The biaxial strain in the (001) plane that gives Mg3BN3 (P4/mmm) a chosen lattice thermal conductivity at 300 K

The target is a lattice thermal conductivity at 300 K of 25.3 W/(m K) for Mg3BN3 (P4/mmm), within 0.5 W/(m K). The setting to vary is biaxial strain in the (001) plane. Each run uses PBEsol in VASP 6.6.1. The settings at which a calculation may be performed are restricted to -3, -2, -1 and 0 %.

Start at -2 %. The result is 22.4 W/(m K). The value is below the target. The direction is not yet known. A second run at -1 % gives 19.1 W/(m K). A linear estimate puts the target near -2.9 %. The nearest setting available is -3 %. There the result is 25.3 W/(m K). At -3 % the value is 25.3 W/(m K). That is within the tolerance. The search is done after three runs.

Here are all the runs described above. They are listed in the order they were made.

| strain (%) | lattice thermal conductivity at 300 K (W/(m K)) |
|---|---|
| -2 | 22.4 |
| -1 | 19.1 |
| -3 | 25.3 |